We set out to find which biaxial strain in the plane normal to [111] gives CdTe (zinc blende) a shortest interatomic distance of 2.775 Å, within 0.001 Å, by calculating with LDA in the unnamed code. The calculations can only be run at a fixed set of settings, however: -1.25, 0, +1.25 and +2.08 %.

Starting at +1.25 %, we obtain 2.780 Å. At this point the value is too high. It is well established that stretching a crystal usually moves its atoms apart, so 0 % is the sensible next step. It gives 2.775 Å. Close enough to the target of 2.775 Å, that result ends the search.